The goal is the biaxial strain in the (010) plane at which Al3GaInP5 (Imm2) has a volume per atom of 20.57 Å³, to within 0.07 Å³. Each run uses PBE+D4 in CP2K. Only -2.4, -1.2, 0, +1.2 and +2.4 % are open to calculation.

A first calculation at 0 % gives 21.26 Å³.

So far the result is too high. We know that stretching a crystal usually gives it more volume. That points to -2.4 %, which gives 20.59 Å³.

That is within the tolerance, so no further run is needed. Total: two runs.